### Search among crystals that contain lead for a given band gap

Task: find, among 10 crystals that contain lead, a crystal whose band gap is 0.9 eV (tolerance 0.1 eV). Method: HSE06, program: VASP 6.6.1, one candidate per run. Before these calculations, the structures were relaxed with r2SCAN.

The candidates, with their known mean atomic mass:

| candidate | mean atomic mass (u) |
|---|---|
| Hf2SnPb3O9 (Amm2) | 82.75 |
| HgPbTe2 (R-3m) | 165.75 |
| Zn3Pb3Te5S (P3m1) | 123.98 |
| Pb3Se2S (Immm) | 135.27 |
| Zn4PbTe4Se (R3m) | 105.81 |
| HfPbO3 (I4/m) | 86.74 |
| ZrPbPI (R3m) | 114.07 |
| PbTe (rock salt) | 167.40 |
| ZnCdPb10Te12 (C2/m) | 157.54 |
| LaTiAlPbO6 (P4_2/mmc) | 51.70 |

Among crystals that contain lead, a higher mean atomic mass has mostly gone with a smaller band gap in earlier results. The search uses this as a guide.

For LaTiAlPbO6, the first candidate, the calculated band gap is 3.4 eV. The last result is too high, so the next candidate has a higher mean atomic mass: ZrPbPI, with 114.07 u. It gives 0.0 eV. From the last two results, a straight line places the target near a mean atomic mass of 97.56 u. Nearest among those left: Zn4PbTe4Se (105.81 u). Result: 1.0 eV. This crystal meets the target 0.9 eV within the tolerance, so it is the one sought. The search ends after three runs.